At which pressure does the Grüneisen parameter of SrCl2 (fluorite) reach 1.818, within 0.009? This section answers the question with PBEsol calculations in Quantum ESPRESSO. Keep in mind that the settings are fixed in advance. Only 0, 0.5, 1 and 1.5 GPa can be used.

A first calculation at 0 GPa yields 1.835.

The first run was made at an extreme setting, and the result was above the target. This leaves settings on one side only. We therefore try 1 GPa next and obtain 1.742.

Since the results at 0 GPa and 1 GPa lie on either side of the target, we try 0.5 GPa, which lies between them. This gives 1.789.

No available setting meets the tolerance. The neighbouring settings 0 GPa and 0.5 GPa give results on either side of 1.818, and of these 0 GPa comes closest with 1.835. Interpolating linearly between them, the target would be reached at about 0.18 GPa.